Target: an in-plane stress of 7.1 GPa for WMo (Cmme), with a tolerance of 0.8 GPa. We vary the biaxial strain in the (001) plane and calculate each case with PBEsol in Quantum ESPRESSO. Any run has to use one of -1.5, -0.75, +0.75 and +1.5 %. Settings in between are not available.

We start at −1.5 % and get −8.4 GPa. The current value is too low, and more stretching needs more tensile stress. So the next run uses −0.75 %. The result is −4.0 GPa. That step went the right way but not far enough, so we go on to +0.75 %. It gives 3.6 GPa. The linear estimate from the last two runs is about +1.44 %. The nearest setting we can use is +1.5 %: 6.8 GPa. This is close enough to 7.1 GPa, within the tolerance. The search ends after four runs.